Using Elk with PBEsol, I searched for the biaxial strain in the (111) plane at which the density of states near the Fermi level of ScAl (CsCl type) comes to 0.449 states/eV per atom, within 0.004 states/eV per atom. The runs are limited to the following settings: 0, +1.5, +3 and +4.5 %.

Starting at 0 % gives 0.399 states/eV per atom. First run: an extreme setting, and the value is too low. There is nothing further out in that direction, so the search moves the other way. +3 % gives 0.450 states/eV per atom. Close enough to the target of 0.449 states/eV per atom. Done after two runs.